In this example we ask at which thickness of a hydrogen-capped film with (110) faces the band gap of SnC (zinc blende) reaches 2.26 eV, within 0.06 eV. We answer the question with calculations using PBEsol in Quantum ESPRESSO. It should be kept in mind that runs are possible at 3.6, 5.3, 7.1 and 8.9 Å and at no other settings.

The first run, at 3.6 Å, gives 2.95 eV. Since the first run sat at the edge of the available settings and its value was too high, the remaining settings all lie on one side. Of these, 7.1 Å is tried next and gives 2.10 eV. The runs at 3.6 Å and 7.1 Å lie on either side of the target. We therefore choose 5.3 Å, which lies between them, and obtain 2.24 eV. The value agrees with the target of 2.26 eV within the tolerance, which concludes the search after three runs.